The task is to find the pressure at which Cu2IrReN6 (R-3) has a change in volume per atom of -4.223 %. A deviation of 0.200 % is allowed. Each run is a calculation with PBEsol, done in VASP. Only the following settings can be computed: 4, 8, 12 and 16 GPa.

Start with 8 GPa. The calculation returns -2.924 %. The value exceeds the target. A second point is needed to see the trend. At 4 GPa we get -1.517 %. By a linear estimate, the target is reached at about 11.7 GPa. We take 12 GPa, the nearest setting. The run gives -4.238 %. That is within the tolerance, and no further run is needed.